Among 11 crystals that contain tin, one with a band gap of 1.48 eV, within 0.06 eV, is sought. The band gap is calculated for one candidate at a time at the EV93 level with VASP. Prior to these calculations, all structures were relaxed with r2SCAN. The table below lists the previously known mean atomic mass of each candidate.

| candidate | structure | mean atomic mass (u) |
|---|---|---|
| SnC | zinc blende | 65.36 |
| Ge2Sn | C2/m | 87.99 |
| MgGeSnS3 | P3m1 | 51.97 |
| ZnCuAgSnTe4 | Aem2 | 108.24 |
| GeSn3O8 | Cmmm | 46.40 |
| ZnCuAgSnTe4 | Ama2 | 108.24 |
| CdCu2SnTe4 | P1 | 108.58 |
| CdCu2SnTe4 | I-42m | 108.58 |
| Zr2Sn2SeS7 | Cm | 60.27 |
| ZnCuAgSnTe4 | I-4 | 108.24 |
| SiSn3O8 | Cmmm | 42.68 |

Among crystals that contain tin, a smaller band gap has mostly been found together with a higher mean atomic mass in earlier work. The selection is guided accordingly.

For ZnCuAgSnTe4 (Ama2), chosen as the starting candidate, the band gap is found to be 0.00 eV.

The value falls short of the target, so a candidate with a lower mean atomic mass is chosen. For SiSn3O8 (42.68 u), 1.78 eV is obtained.

The target is estimated at a mean atomic mass of about 53.73 u by a straight line through the last two points, and MgGeSnS3, with 51.97 u, is the closest remaining choice. It gives 0.52 eV.

A linear estimate from the last two results puts the target near a mean atomic mass of 44.89 u. The nearest remaining candidate, GeSn3O8, with 46.40 u, yields 1.45 eV.

The target of 1.48 eV is thus met by this crystal, and no further candidates were examined.